For Ca4GeN4 (P2_1/c), which biaxial strain in the (010) plane gives a strain normal to the plane of −1.45 %, within 0.20 %? Each run is a PBEsol calculation in the unnamed code. The calculations can be done at -3, -1.5, +1.5 and +3 % and at no other setting.

The search begins at −1.5 %, with a result of 0.81 %. Because a crystal that is stretched in a plane usually gets thinner across it and the current value is too high, the next setting to try is +1.5 %. This yields −0.76 %.

The last two runs define a straight line. It hits the target near +2.8 %. The run at +3 %, the nearest setting, gives −1.46 %. That meets the tolerance, and the search stops after three runs.

The following table gives each run in the order it was made.

```
strain (%)  normal strain (%)
−1.5                     0.81
1.5                     −0.76
3                       −1.46
```